## Finding the biaxial strain in the (001) plane that gives MnNiP2S6 (C2) a chosen mean nearest-neighbour distance

At which biaxial strain in the (001) plane does the mean nearest-neighbour distance of MnNiP2S6 (C2) come to 2.145 Å, within 0.002 Å? Calculations with rev-vdW-DF2 in VASP 6.6.1 give the answer. Calculations are available only at the following settings: -2.4, -1.2, 0, +1.2 and +2.4 %.

A first calculation at 0 % yields 2.135 Å. At this point the result is too low. It is known that stretching a crystal usually moves its atoms apart. The search therefore continues with +1.2 %, and the value becomes 2.144 Å. This meets the target within the tolerance. In total the search took two runs.